**Finding the share of Ga replaced by In that gives AlGa4AsP4 (Cm) a chosen formation energy**

We seek the share of Ga replaced by In at which AlGa4AsP4 (Cm) has a formation energy of -0.4656 eV/atom, to within 0.0040 eV/atom, and we use r2SCAN in VASP to find it. We can run the calculation only at 0, 25, 50, 75 and 100 %.

The first run, at 100 %, gives -0.4332 eV/atom.
An extreme setting starts the search, and its result exceeds the target. This leaves candidates on one side only. Among them, 50 % comes next and gives -0.4739 eV/atom.
The runs at 50 % and 100 % lie on either side of the target, so 75 %, between them, comes next. It returns -0.4514 eV/atom.
The settings 50 % and 75 % are neighbours, and the target -0.4656 eV/atom lies between their results, yet neither result falls within the tolerance. The closer of the two is 50 %, with -0.4739 eV/atom. A straight line between the two results reaches the target at about 59 %.

All runs from the preceding discussion appear in the table below in the order of their execution.

| share replaced (%) | formation energy (eV/atom) |
|---|---|
| 100 | -0.4332 |
| 50 | -0.4739 |
| 75 | -0.4514 |